It is to be determined at which pressure the lattice parameter c of Ti (P6/mmm) reaches 2.7762 Å, within 0.0030 Å. This is answered by calculations with PBE in Quantum ESPRESSO 7.5. Only the settings 0, 2, 4 and 8 GPa are available for runs.

At 0 GPa, a value of 2.8321 Å is obtained in the first run. The value obtained so far is too high. Since pressure usually shortens the lattice parameters, the next run is made with 2 GPa, which gives 2.8171 Å.

A linear estimate places the target at about 7.5 GPa. Since 8 GPa is the nearest setting available, the next run is made there, with a result of 2.7778 Å. The search therefore ends, the target of 2.7762 Å having been reached within the tolerance after three runs.